To find a formation energy of 0.232 eV/atom within 0.040 eV/atom among 8 crystals of space group I-4 that contain carbon, the candidates are calculated one by one with r2SCAN in VASP.

Earlier calculations give the volume per atom of each candidate, listed in the following table.

| candidate | volume per atom (Å³) |
|---|---|
| GeCO4 | 10.987 |
| Sn9C | 30.341 |
| GeCS4 | 19.801 |
| In4SeC2S | 21.422 |
| Ga4SeC2S | 16.427 |
| Si9C | 17.647 |
| Al4SeC2S | 15.790 |
| Pb9C | 31.505 |

For crystals of space group I-4 that contain carbon, earlier results indicate that the volume per atom and the formation energy mostly rise together: a larger volume per atom tends to accompany a higher formation energy. The choice of candidates follows this. For Ga4SeC2S, the first candidate, the calculation gives -0.243 eV/atom. Because the result is too low, In4SeC2S is calculated next. Its volume per atom of 21.422 Å³ is larger, and it yields 0.006 eV/atom. The result lies below the target. The search therefore moves to Sn9C, whose volume per atom is larger at 30.341 Å³, and obtains 0.241 eV/atom. The crystal therefore meets the requirement, and no further candidate is examined.